This memo sets out a search for the strain along [010] under uniaxial stress giving B2PN (Cm) a mean nearest-neighbour distance of 1.625 Å within 0.001 Å, using PBE+D3 calculations in VASP. Runs are limited to -1.5, -0.75, 0, +0.75 and +1.5 %, and no intermediate settings are available.

The first run, at +0.75 %, gives 1.620 Å. It is known that stretching a crystal usually moves its atoms apart. As the present value is too low, the next run uses +1.5 %, which returns 1.625 Å. This meets the target of 1.625 Å within tolerance. The search is complete after two runs.